We want to find the biaxial strain in the (110) plane at which AlCuS2 (I-42d) has a density of 3.506 g/cm³, with a tolerance of 0.010 g/cm³. To do this, we run HSE06 calculations in the unnamed code at several settings. The calculations can only be run at the following settings: -3, -1.5, 0, +1.5 and +3 %.

At 0 %, the starting point, the calculation yields 3.438 g/cm³. The result so far is too low. Since stretching a crystal usually lowers its density, the next setting should lie on the side that corrects this, so we ran -3 %, which gave 3.563 g/cm³. The last two runs define a straight line, and it meets the target at about -1.6 %. Since -1.5 % is the nearest setting we can use, we run there and find 3.501 g/cm³. This meets the target within the tolerance, and the search stops here. All together, three runs were made.